At which strain along [0001] under uniaxial stress does the volume per atom of AlGa2InAs4 (R3m) come to 24.23 Å³, to within 0.02 Å³? This is answered here by PET-MAD-S 1.6 calculations using UPET. The available settings are restricted to -3, -2, -1 and 0 %.

Starting at -2 %, the calculation yields 23.94 Å³.

A value that is too low has been obtained up to this point. Given that stretching a crystal usually gives it more volume, the next run is made at 0 %. The result is 24.22 Å³. The tolerance is met, and no further runs are needed. In all, two runs were made.